This section looks for a substitution energy of 4.8 eV among 9 point defects in crystals that contain aluminium, with a tolerance of 0.2 eV. Calculations use PBE in VASP and are done one by one.

The table below lists the distance to the site's neighbours of each candidate from earlier calculations.

```
candidate  crystal structure                      defect  mean distance to neighbours (Å)
Al2O3                    R-3   P-doped, cell of 40 atoms                           2.3159
ScAlCl6                  R-3  Hg-doped, cell of 32 atoms                           2.6269
TiTaNbAl9               Fmm2  Ga-doped, cell of 36 atoms                           2.8363
Sc3AlN4               I4/mmm  Sn-doped, cell of 32 atoms                           2.2474
AlBAs2                   R3m  Ge-doped, cell of 28 atoms                           2.5723
AlGa2Sb3                P3m1  Cd-doped, cell of 36 atoms                           2.8022
AlRh               CsCl type  Fe-doped, cell of 32 atoms                           2.5358
Al4Cu                 I4/mmm  Fe-doped, cell of 25 atoms                           2.6338
AlGaIn2O6              P-6m2  Hg-doped, cell of 30 atoms                           2.3301
```

Among point defects in crystals that contain aluminium, earlier results link a larger distance to the site's neighbours to a lower substitution energy in most cases. We use this to choose.

We start with P-doped Al2O3, which gives 8.7 eV.

This is too high. A crystal with a larger distance to the site's neighbours is next: Ge-doped AlBAs2, with 2.5723 Å. It gives −0.4 eV.

Too low. Next is Hg-doped AlGaIn2O6, whose distance to the site's neighbours is smaller at 2.3301 Å. The result is 4.7 eV.

This is the crystal sought. The search ends after three runs.